**Selecting from point defects in crystals that contain gallium by target maximum gap near the Fermi level**

This brief searches 9 point defects in crystals that contain gallium for a maximum gap near the Fermi level of 1.06 eV within 0.06 eV. Candidates are calculated one by one with r2SCAN in the unnamed code.

Earlier calculations give the following distance to the site's neighbours for each candidate.

| candidate | crystal structure | defect | mean distance to neighbours (Å) |
|---|---|---|---|
| Al4Ga2As3P3 | P3m1 | Mg-doped, cell of 48 atoms | 2.49 |
| Ga4Sb2AsP | Pm | Se-doped, cell of 32 atoms | 2.59 |
| GaSb | zinc blende | Mn-doped, cell of 32 atoms | 2.66 |
| Ga4In3As2P5 | Cm | Se-doped, cell of 28 atoms | 2.61 |
| YGa2N3 | P3m1 | Al-doped, cell of 24 atoms | 1.95 |
| GaCuHg2Se4 | I-42m | Sb-doped, cell of 32 atoms | 2.81 |
| Ga3InAs4 | P-43m | Sn-doped, cell of 32 atoms | 2.66 |
| Zn3Ga2Se6 | R3 | S-doped, cell of 33 atoms | 2.37 |
| GaAgSe2 | I-42d | S-doped, cell of 40 atoms | 2.42 |

Earlier results for point defects in crystals that contain gallium show that those with a larger distance to the site's neighbours mostly have a smaller maximum gap near the Fermi level, which guides the choice.

First comes Sn-doped Ga3InAs4. Its maximum gap near the Fermi level is 0.33 eV. Below target. Next is S-doped Zn3Ga2Se6, whose distance to the site's neighbours is smaller, at 2.37 Å. It returns 1.75 eV. Drawing a straight line through the last two points gives a distance to the site's neighbours of roughly 2.51 Å. Nearest among the rest is Mg-doped Al4Ga2As3P3 (2.49 Å), yielding 1.55 eV. That is too high. The next candidate has a larger distance to the site's neighbours: Se-doped Ga4In3As2P5 (2.61 Å), which gives 1.07 eV. This crystal is the one sought, and the search ends.